**Finding the biaxial strain in the (001) plane that gives Ge4Se3S (Pm) the desired minimum direct gap**

At which biaxial strain in the (001) plane does the minimum direct gap of Ge4Se3S (Pm) come to 1.435 eV, within 0.020 eV? The question was answered with HSE06@PBE calculations carried out in GPAW 26.7.0. The calculations start from structures that had already been relaxed with rev-vdW-DF2. Runs are available at -2.4, -1.6, -0.8 and 0 % and at no other settings, which means the setting in question can only be one of these.

The search begins at 0 %, where the result is 1.579 eV.

With the first run placed at an extreme setting and its result too high, the remaining choices all lay on one side of it. The search therefore continued with -0.8 %, and the result there was 1.437 eV.

This satisfies the tolerance, and the search is complete.